Using VASP at the r2SCAN level, we calculate the effective hole mass of 12 crystals of three elements one at a time until a value of 0.38 mₑ, within 0.03 mₑ, is found. The table below gives the minimum direct gap of each candidate, taken from previous calculations.

| candidate | structure | minimum direct gap (eV) |
|---|---|---|
| Zn3Te2S | Cmc2_1 | 2.1 |
| RbAuCl4 | P2_1/c | 1.7 |
| AlB2Sb3 | Imm2 | 0.8 |
| Zn3Se2S | Cmc2_1 | 2.2 |
| K3Cu3As2 | R-3m | 1.5 |
| LaScO3 | cubic perovskite | 3.3 |
| Ge2TeSe | R3m | 0.8 |
| Mg2SeS | Cm | 3.6 |
| Zn4HgTe5 | R3m | 0.9 |
| Sr2AuP | Heusler | 1.3 |
| In3SbP2 | I-4m2 | 0.3 |
| InAlN2 | Pmc2_1 | 1.8 |

For crystals of three elements, earlier data suggest that the effective hole mass is mostly larger where the minimum direct gap is larger, which is used to direct the search. The initial calculation, for LaScO3, returns an effective hole mass of 0.75 mₑ. Since the result lies above the target, the next candidate should have a smaller minimum direct gap. The choice is Zn3Se2S (2.2 eV), giving 0.40 mₑ. This crystal thus satisfies the target, and the search ends after two runs in total.